At which share of S replaced by Te does the gap between filled and empty levels of AsS2 (P2_1) reach 0.948 eV, within 0.020 eV? Calculations with LDA in CP2K answer this. Before these calculations, the structures were relaxed with rVV10. Calculations can be done at 0, 2.08, 3.12 and 6.25 % and at no other setting.

Starting at 6.25 %, the result is 0.824 eV.

A value that is too low at the outermost setting leaves a single direction open. The search therefore continues with 2.08 % and obtains 0.875 eV.

The last change went the right way without reaching the target. Continuing to 0 % gives 0.989 eV.

Both 0 % and 2.08 % miss 0.948 eV, although the target lies between their results and no setting exists between them. The best available choice is 0 %, which gives 0.989 eV. A linear estimate puts the crossing near 0.7 %.

All runs described in this section are collected in the following table in the order they were carried out.

```
share replaced (%)	gap between filled and empty levels (eV)
6.25	0.824
2.08	0.875
0	0.989
```